For BaS (rock salt), the thickness of a film with (110) faces is sought at which the minimum direct gap equals 1.24 eV to within 0.04 eV. Each run uses revPBE+D3 in SIESTA 5.4.2. Calculations are available only at 6.7, 11.2, 15.7 and 20.2 Å.

We start at 11.2 Å, which gives 1.81 eV.

The result is too high. With only one point the direction is unknown, so the next run is at 15.7 Å, giving 1.95 eV.

The value moved away from the target. A run on the other side, at 6.7 Å, gives 1.24 eV.

This run is within the tolerance, and the search concludes after three runs.